### Matching a desired mean nearest-neighbour distance within crystals of space group P2/m

The question is which of 12 crystals of space group P2/m has a mean nearest-neighbour distance of 2.16 Å, within 0.03 Å. Candidates were calculated one after another with PET-OMat-S+D3(BJ) using UPET.

For all candidates, the mean atomic mass is known in advance, as listed below.

```
candidate   mean atomic mass (u)
Sc2AlIn3N6                  45.4
MgPb3I8                    138.4
TiPtS4                      61.9
MgGaSe2I                    75.8
MgInSe2I                    84.8
MgAlSe2I                    67.2
Sb4Te3Se3                  110.7
ZnCdCl4                     53.3
TaSbBr8                     94.2
YSc2InN4                    43.7
YAl2InN4                    39.2
ZrHfSe4                     97.6
```

Earlier results for crystals of space group P2/m show that those with a higher mean atomic mass mostly have a larger mean nearest-neighbour distance. This relation was used to guide the choice of candidates.

A value of 3.10 Å was obtained for the first candidate, MgPb3I8. The target having been exceeded, YSc2InN4 was chosen for its lower mean atomic mass of 43.7 u. Its calculation gave 2.28 Å. As the value exceeded the target, YAl2InN4, whose mean atomic mass is lower at 39.2 u, was calculated next and gave 2.14 Å. This crystal was therefore identified as the one sought, after three runs.